I want to find, among 9 crystals that contain zinc, one with a minimum direct gap of 3.342 eV within 0.060 eV. Each candidate is calculated separately with LDA in GPAW. I took the crystal structures from earlier relaxations with r2SCAN. The mean atomic mass of each candidate is already known and listed below.

| candidate | structure | mean atomic mass (u) |
|---|---|---|
| Zn2CdHg2S5 | Imm2 | 80.5 |
| ZnSiAs2 | I-42d | 60.8 |
| Sr3ZnO4 | Cmmm | 49.0 |
| Zn2SiH2O5 | Imm2 | 24.1 |
| Mg3Zn2Cd3S8 | C2/m | 49.8 |
| ZnTe | wurtzite | 96.5 |
| TiZnBr6 | R-3 | 74.1 |
| Zn2HgSe2S | Imm2 | 86.9 |
| Zn2SeS | R3m | 60.4 |

Among crystals that contain zinc, a higher mean atomic mass has mostly gone with a smaller minimum direct gap in earlier results, and this guides my choice. I begin with Zn2SeS and get a minimum direct gap of 1.250 eV. The value is too low, so the next candidate is Zn2SiH2O5, with a lower mean atomic mass of 24.1 u. It yields 3.332 eV. The result is within the tolerance, so this is the crystal I wanted.